### Pressure required for a specified lattice parameter c in Cs3AuTe (P6_3/mmc)

At which pressure does the lattice parameter c of Cs3AuTe (P6_3/mmc) come to 8.6196 Å, within 0.1000 Å? Calculations with PBEsol in VASP 6.6.1 answer this. Only the settings 0, 1, 2 and 4 GPa can be run.

Run 1 at 0 GPa: 9.7510 Å.

Value so far: too high. Known behaviour: pressure usually shortens the lattice parameters. Next setting: 1 GPa, result 9.2410 Å.

Drawing a straight line through the last two points puts the target near 2.2 GPa. The run at 2 GPa, the closest available setting, gives 8.6388 Å.

The target of 8.6196 Å is met within tolerance, and the search stops here.